**Effect of thickness of a film with (11-20) faces on the electron affinity of La2O3 (P-3m1)**

The question is at which thickness of a film with (11-20) faces the electron affinity of La2O3 (P-3m1) reaches 1.193 eV, within 0.002 eV. We answer it with PBE calculations in CP2K. Keep in mind that the geometries come from an earlier relaxation with PBEsol. Only the settings 3.9, 5.9, 7.8 and 9.8 Å can be used here, so any value in between has to be judged from these runs.

At 7.8 Å, the result is 1.098 eV. This falls short of the target, but the direction of change is not yet known. A run at 3.9 Å gives 1.192 eV. This falls inside the tolerance, so no further runs are needed. In total the search took two runs.